Pressure required for a target density in BaSe (rock salt)

This section finds, by PET-MAD-S 1.6+D3(BJ) calculations in UPET 0.3.1, the pressure at which the density of BaSe (rock salt) comes within 0.009 g/cm³ of 5.053 g/cm³. Calculations are available only at 0, 0.5, 1 and 1.5 GPa.

The search begins at 1 GPa with a result of 5.112 g/cm³. The result is too high. The next setting, 0 GPa, was taken on the side indicated by the fact that pressure raises the density. It gave 4.994 g/cm³. By a linear estimate from the two latest runs, the target lies at about 0.50 GPa. The run is made at 0.5 GPa, the nearest possible setting, and gives 5.054 g/cm³. This satisfies the tolerance for the target value 5.053 g/cm³, and the search ends after three runs.

Below, each run described above appears in the order it was made.

| pressure (GPa) | density (g/cm³) |
|---|---|
| 1 | 5.112 |
| 0 | 4.994 |
| 0.5 | 5.054 |